The search concerns 14 crystals of the Cu3Au type that contain iron. The aim is to find one with a maximum atomic spin moment of 2.91 μB ± 0.03 μB, calculating the candidates one at a time with PBE in VASP 6.6.1. For each candidate, the density of states near the Fermi level is already available from previous calculations.

```
candidate  DOS within 0.2 eV of the Fermi level (states/eV per atom)
FeCo3                                                           1.04
Fe3Ge                                                           0.74
FePd3                                                           0.90
Li3Fe                                                           1.32
GaFe3                                                           0.46
Fe3Si                                                           0.75
FeAg3                                                           1.43
InFe3                                                           0.52
Fe3Ni                                                           1.21
FeIr3                                                           1.23
Fe3Sb                                                           0.87
FeNi3                                                           0.77
Fe3Co                                                           1.31
AlFe3                                                           0.50
```

The choice is guided by earlier results for crystals of the Cu3Au type that contain iron. In these, a higher density of states near the Fermi level mostly accompanies a larger maximum atomic spin moment.

The calculation for Fe3Ni, the first candidate, yields 2.55 μB. This is too low, so a crystal with a higher density of states near the Fermi level is next: FeAg3, with 1.43 states/eV per atom. It gives 3.01 μB. A linear estimate places the target at a density of states near the Fermi level of about 1.38 states/eV per atom. Among those not yet calculated, Li3Fe comes closest with 1.32 states/eV per atom. It yields 2.90 μB. The result matches the target of 2.91 μB within the tolerance. This crystal is the one looked for.